Which of 10 crystals that contain aluminium has a mean nearest-neighbour distance of 1.941 Å, to within 0.030 Å? The mean nearest-neighbour distance is calculated with MACE-MPA-0 in MACE 0.3.16, one candidate at a time.

Each candidate's mean atomic mass is known beforehand. The values are as follows.

```
candidate	structure	mean atomic mass (u)
AlMo4S8	F-43m	51
Al7BN8	Cm	19
Mg3Al2SnO8	Cm	27
AlInO3	Imma	38
LaAl3Pd2	P6/mmm	72
Al2CoIr	P4/mmm	76
La2ScAl3O9	Cmmm	37
Mg2Al3GaO8	C2/m	23
Al3BiAsP	Imm2	66
Zr4Al2CO	P312	56
```

Among crystals that contain aluminium, a higher mean atomic mass has mostly gone with a larger mean nearest-neighbour distance in earlier results. The search uses this as a guide, within crystals that contain aluminium. Al3BiAsP is calculated first and gives 2.483 Å. That is too high, so next comes a crystal with a lower mean atomic mass: La2ScAl3O9, at 37 u. It gives 2.013 Å. Above the target, so the search moves to a lower mean atomic mass. Mg2Al3GaO8, with 23 u, gives 1.868 Å. Joining the last two points with a straight line gives a mean atomic mass near 30 u. Mg3Al2SnO8, with 27 u, is nearest among the rest and gives 1.942 Å. This crystal is the one sought. The search is complete after four runs.